Screening crystals of space group Pm that contain phosphorus by effective hole mass

Goal: among 9 crystals of space group Pm that contain phosphorus, one with an effective hole mass of 0.222 mₑ, within 0.004 mₑ. Candidates run one by one with PBEsol in the unnamed code. The table gives the band gap of each candidate, taken from earlier calculations.

| candidate | band gap (eV) |
|---|---|
| Al4Ga2Sb3AsP2 | 0.3 |
| Al3GaSb2AsP | 0.7 |
| Al4Ga4As5P3 | 1.0 |
| Ga7BP8 | 0.9 |
| Al4Ga2Sb3As2P | 0.3 |
| Ga10SbAs2P7 | 0.5 |
| AlGaInBP4 | 0.5 |
| Al2Ga4As3P3 | 1.2 |
| TaNbP2O10 | 1.9 |

In earlier results for crystals of space group Pm that contain phosphorus, the effective hole mass is mostly larger when the band gap is larger. This is used to pick candidates.

1. Run 1 is Al4Ga4As5P3, with effective hole mass at 0.231 mₑ.
2. This is too high, so a crystal with a smaller band gap is taken next: Ga7BP8, whose band gap is 0.9 eV. It gives 0.276 mₑ.
3. The result for Ga7BP8 goes the wrong way. Band gap does not decide everything. Search goes on. To bring the result down, Al3GaSb2AsP was tried, having a smaller band gap of 0.7 eV. It gives 0.224 mₑ.

It is within tolerance, so this is the crystal sought.